This search looks for a crystal with a minimum optical phonon frequency of 36.64 cm⁻¹, within 2.00 cm⁻¹, among 13 crystals that contain beryllium. Each candidate is calculated separately with PET-OMat-S+D3(BJ) as implemented in UPET 0.3.1. The candidates and their mean nearest-neighbour distance, known from earlier calculations, are as follows.

```
candidate	mean nearest-neighbour distance (Å)
BeCd5SeS5 (Cm)	2.401
Mg3BeTe4 (P-43m)	2.581
Be2BiI (P3m1)	2.469
Zn3BeSeS3 (R3m)	2.215
BaBeS2 (P3m1)	2.326
Zn2BeS3 (R3m)	2.205
ZnBe3Te2S2 (R3m)	2.255
Zn2BeSeS2 (P3m1)	2.259
Zn2BeS3 (P3m1)	2.205
BeCdTeSe (Pmm2)	2.422
BeGa2O4 (P2_1/m)	1.742
BeCd2Te2Se (P3m1)	2.521
Zn2BeSe2S (Imm2)	2.294
```

For crystals that contain beryllium, earlier results indicate that the minimum optical phonon frequency is mostly lower where the mean nearest-neighbour distance is larger. This trend is used to select the next candidate.

For the first candidate, BeCd2Te2Se, the minimum optical phonon frequency comes out as 17.49 cm⁻¹. With the value too low, the next choice is Zn2BeSe2S, whose mean nearest-neighbour distance of 2.294 Å is smaller. The calculation gives 64.57 cm⁻¹. A straight line through the last two results places the target at a mean nearest-neighbour distance of about 2.429 Å. Of the remaining candidates, BeCdTeSe comes closest, at 2.422 Å, and gives 61.69 cm⁻¹. The result is too high. The next candidate therefore has a larger mean nearest-neighbour distance: Be2BiI, at 2.469 Å, which gives 36.94 cm⁻¹. With this result the target of 36.64 cm⁻¹ is met within the tolerance, and the search among the crystals ends here.